Using VASP with r2SCAN, we go through 12 crystals of space group P4/mmm that contain oxygen, one at a time, to find an elastic constant C33 of 223.59 GPa within 10.00 GPa.

From earlier calculations we already know the formation energy of each candidate:

| candidate | formation energy (eV/atom) |
|---|---|
| SrCaO2 | −3.077 |
| Sr6SiGeO2 | −1.541 |
| BaCaZr2O6 | −3.554 |
| KLaZr2O6 | −3.537 |
| Ba6SiGeO2 | −1.440 |
| TaAlPb2O6 | −2.499 |
| BaSbPO2 | −1.210 |
| KLaTi2O6 | −3.400 |
| Ca6SiGeO2 | −1.694 |
| KHf2BiO6 | −2.902 |
| Ba2InSbO6 | −2.393 |
| SrCuO2 | −1.953 |

Among crystals of space group P4/mmm that contain oxygen, a higher formation energy has mostly gone with a lower elastic constant C33 in earlier results, which helps us decide what to try.

First up is TaAlPb2O6. Its elastic constant C33 is 313.82 GPa. Since the result is above the target, we pick a crystal with a higher formation energy, namely Ca6SiGeO2 (−1.694 eV/atom). It gives 142.42 GPa. A straight line through the last two results puts the target at a formation energy of about −2.075 eV/atom. Of the crystals left, SrCuO2 comes nearest, at −1.953 eV/atom, and gives 179.89 GPa. The last two results, joined by a straight line, call for a formation energy of about −2.255 eV/atom. We take Ba2InSbO6, the nearest remaining match at −2.393 eV/atom, and get 224.82 GPa. That lies close enough to 223.59 GPa, so this is the crystal the search was meant to find.